# Searching crystals that contain hafnium for a target volume per atom

Goal: a volume per atom of 20.4 Å³ ± 0.3 Å³ among 10 crystals that contain hafnium. Candidates are calculated one by one (rVV10, the unnamed code).

The mean atomic mass, already known, is listed for each candidate:

```
candidate,mean atomic mass (u)
Hf2Te3Se (Cm),136.5
Zr2HfTe2Se2S2 (C2),93.1
HfTiS6 (Pm),52.3
HfSeS (P3m1),96.5
HfMoS4 (P-6m2),67.1
Hf3TiSe3S5 (P3m1),81.7
ZrHf3S8 (P-3m1),73.6
HfPbCl6 (Pmma),74.8
HfVPd3Se10 (Cm),89.2
HfTi2GeSe8 (Pmm2),81.6
```

The choice is guided by earlier results for crystals that contain hafnium: a higher mean atomic mass mostly means a larger volume per atom. The first candidate is Zr2HfTe2Se2S2, with a volume per atom of 27.6 Å³. Too high, hence HfTiS6, with mean atomic mass 52.3 u, which is lower. It gives 20.1 Å³. This crystal is therefore the answer, found after two runs.